This search looked for a crystal among 9 crystals that contain zinc whose volume per atom was 13.77 Å³ to within 0.60 Å³. Each candidate was calculated separately with PBE in VASP. Each candidate is listed below with its mean atomic mass, which was known before the search.

| candidate | structure | mean atomic mass (u) |
|---|---|---|
| Cu2ZnSnS4 | Pmn2_1 | 55 |
| Zn5HgSe3S3 | P3m1 | 72 |
| KNbZnWO6 | F-43m | 48 |
| Zn2Cd3HgTe6 | P3m1 | 120 |
| Nb4Zn7Cr2 | R-3m | 72 |
| MgZnSi2N4 | Pc | 25 |
| Zn4TeSe2S | I-4 | 72 |
| Zn6Te2Se3S | P3m1 | 76 |
| Zn2Cd2HgSe4S | Cm | 90 |

The choice was guided by earlier results for crystals that contain zinc: in most of them, a higher mean atomic mass came with a larger volume per atom. The first candidate was Zn4TeSe2S, with a volume per atom of 24.08 Å³. Since the last result exceeded the target, MgZnSi2N4 was tried next, as its mean atomic mass of 25 u was lower. It gave 10.70 Å³. Being too low, the value called for a crystal with a higher mean atomic mass. KNbZnWO6, at 48 u, was chosen and gave 12.58 Å³. A straight line through the last two results gave about 63 u for the mean atomic mass at the target. The candidate left closest to this was Cu2ZnSnS4, at 55 u, and it gave 20.46 Å³. The search ended without a match. Based on the results so far and the rule that guided the search, the wanted crystal was expected to have a mean atomic mass between 48 u and 55 u, but none of the untried candidates fell in that range. The closest result was that of KNbZnWO6, at 12.58 Å³.